**Search over biaxial strain in the (0001) plane for a target strain normal to the plane of SrCa2As2 (P-3m1)**

For SrCa2As2 (P-3m1), the biaxial strain in the (0001) plane is sought at which the strain normal to the plane equals 2.6 % to within 0.3 %. The runs were made in UPET with PET-OMat-S. Only the settings -2.4, -1.2, +1.2 and +2.4 % are available for the runs.

A first run was made at +1.2 %, giving -1.4 %.

With the value so far being too low, the search is moved towards -2.4 %, because a crystal that is stretched in a plane usually gets thinner across it. This run gives 2.7 %. The value is accepted, since it falls within the tolerance of the target. The search ends after two runs.